Which of these 9 crystals that contain nitrogen has a band gap of 1.521 eV? We accept anything within 0.060 eV and check candidates one by one with PBE calculations in CP2K. The geometry of each crystal comes from an earlier relaxation with PBEsol.

We don't have to calculate the mean atomic mass. It is already known for all candidates:

```
candidate     structure  mean atomic mass (u)
Sc3Ga2InN6           Cm                  39.4
ScAlIn2N4           R3m                  44.7
ZrTiNbN3           Imm2                  45.7
Ba4Pd8Sb4PN3       I4mm                  98.0
Zr3N4             I-43d                  47.1
AlBN2            Pmn2_1                  16.5
Ga5C3N           P6_3mc                  44.3
Hf4CN2            I-4m2                 107.7
ZrHf5N6          P4/mmm                  89.0
```

We can use a trend from earlier results: among crystals that contain nitrogen, when the mean atomic mass goes up, the band gap mostly goes down. So when the band gap should be smaller, we pick a candidate whose mean atomic mass is higher. Starting with Hf4CN2, the band gap is 0.000 eV. As the result falls short of the target, ZrHf5N6, with a lower mean atomic mass of 89.0 u, is calculated next and gives 0.000 eV. This is below the target. The next crystal is Zr3N4, whose mean atomic mass of 47.1 u is lower. It gives 1.523 eV. This result is close enough to 1.521 eV, which makes it the crystal we were after.